# Minimum direct gap across crystals of two elements: finding a crystal with a set value

Among 10 crystals of two elements, we search for one with a minimum direct gap of 1.171 eV within 0.070 eV, calculating each candidate separately with LDA in GPAW. The crystal structures used here had previously been relaxed with r2SCAN+D3(BJ).

Already available for each candidate is its mean atomic mass, as listed here.

| candidate | structure | mean atomic mass (u) |
|---|---|---|
| BeCl2 | CdI2 type | 26.64 |
| SnS2 | Fd-3m | 60.94 |
| Sb2Se3 | C2/m | 96.09 |
| PbF4 | I4/mmm | 56.64 |
| CI4 | C2/c | 103.92 |
| Te3Cl2 | P2_1/c | 90.74 |
| GeBr4 | P2_1/c | 78.45 |
| HfS2 | P2_1/m | 80.87 |
| PI3 | R-3 | 102.92 |
| RuO4 | C2/c | 33.01 |

Earlier results for crystals of two elements show that those with a higher mean atomic mass mostly have a smaller minimum direct gap. This guides the choice of the next candidate.

A first calculation on Sb2Se3 returns 0.432 eV.

To bring the value up, the next candidate has a lower mean atomic mass: HfS2 (80.87 u). It returns 1.156 eV.

With this crystal the search ends after two runs.